# Finding the strain along [1-100] under uniaxial stress that gives Zn2CdS3 (P3m1) a chosen volume per atom

Here the strain along [1-100] under uniaxial stress serves as the setting to be tuned. The goal is a volume per atom of 21.994 Å³ for Zn2CdS3 (P3m1), within 0.020 Å³, as calculated with PET-OMat-S in UPET 0.3.1. The available runs cover the settings -3.6, -2.4, -1.2 and 0 %. No other setting can be run.

At 0 %, the result is 22.091 Å³. The value obtained so far was too high. It is known that stretching a crystal usually gives it more volume. The next run therefore used −1.2 %, on the side this points to. It gave 21.985 Å³.

This result lies within the tolerance, so the search ends here. The setting for exactly 21.994 Å³, interpolated between the runs, is about −1.10 %.